Finding a crystal with a chosen minimum direct gap among crystals that contain carbon

We search 12 crystals that contain carbon for a minimum direct gap of 5.63 eV. The tolerance is 0.20 eV. Candidates are calculated one at a time with TPSS in VASP 6.6.1. These calculations use structures that were relaxed with PBEsol. The table gives the known mean atomic mass of each candidate:

| candidate | structure | mean atomic mass (u) |
|---|---|---|
| MgCO3 | R-3c | 17 |
| TiSiC2 | R3m | 25 |
| CaMgC2O6 | R-3 | 18 |
| Al4C3 | R-3m | 21 |
| SnC2O6 | C222 | 27 |
| Sr2Li2TeC | Pmn2_1 | 55 |
| Si4SnC5 | P3m1 | 29 |
| HfSiC2 | P3m1 | 58 |
| Si3Ge2C5 | R3m | 29 |
| Si3Sn2C5 | R3m | 38 |
| SiC | zinc blende | 20 |
| Si4GeC5 | P3m1 | 25 |

Earlier results on crystals that contain carbon help here. Where the mean atomic mass is higher, the minimum direct gap is mostly smaller. The next candidate is chosen on this basis.

The first candidate is HfSiC2. Its minimum direct gap comes out as 1.13 eV. The last result is too low. So the next candidate has a lower mean atomic mass: Al4C3, at 21 u. It gives 1.95 eV. Too low. The next choice is MgCO3, whose mean atomic mass is lower, at 17 u. Its result is 5.84 eV. Linear estimate from the last two results: mean atomic mass about 17 u. Closest remaining candidate CaMgC2O6 (18 u) gives 5.76 eV. This is the crystal we wanted. No further candidates are needed.